Search over share of Co replaced by Zn for a target mean nearest-neighbour distance in CoBr2 (single layer)

This section determines the share of Co replaced by Zn at which CoBr2 (single layer) has a mean nearest-neighbour distance of 2.6021 Å, within 0.0020 Å, using PET-OMat-S in UPET 0.3.1. For this search, the permitted settings are 0, 25, 50, 75 and 100 % and no others.

A first run at 75 % results in 2.6261 Å. Too high so far. A single run cannot show the direction, so the next run is at 25 %, which gives 2.6027 Å. That is close enough to 2.6021 Å, so the search stops after two runs.